The question is at which biaxial strain in the (001) plane the density of GaInAs2 (P-4m2) reaches 5.645 g/cm³, within 0.006 g/cm³. It is answered by LDA calculations in CP2K. Runs may be carried out at -1, -0.5, 0, +0.5 and +1 %, and at no other settings.

At 0 %, a value of 5.585 g/cm³ is found in the first run.
It is known that stretching a crystal usually lowers its density. With the current value too low, the search was therefore moved to −1 %, which gave 5.642 g/cm³.
The target of 5.645 g/cm³ is reached within the tolerance. No further settings were tried.